### W3Mo5N8 (P-3m1): adjusting strain along [1-100] under uniaxial stress to reach a target volume per atom

We look for the strain along [1-100] under uniaxial stress that brings the volume per atom of W3Mo5N8 (P-3m1) to 10.149 Å³, within 0.010 Å³, calculating each setting with PET-OMat-S in UPET 0.3.1. We can only run the calculations at -3, -2, -1 and 0 %.

The first run, at 0 %, gives 10.176 Å³.

So far the result is too high. We know that stretching a crystal usually gives it more volume, so the next run uses -1 %. It gives 10.127 Å³. The search stops here. The results for -1 % and 0 %, adjacent settings, enclose the target of 10.149 Å³, but neither is close enough. We record -1 %, with 10.127 Å³, as the closest, and estimate by linear interpolation that the target would be reached at about -0.6 %.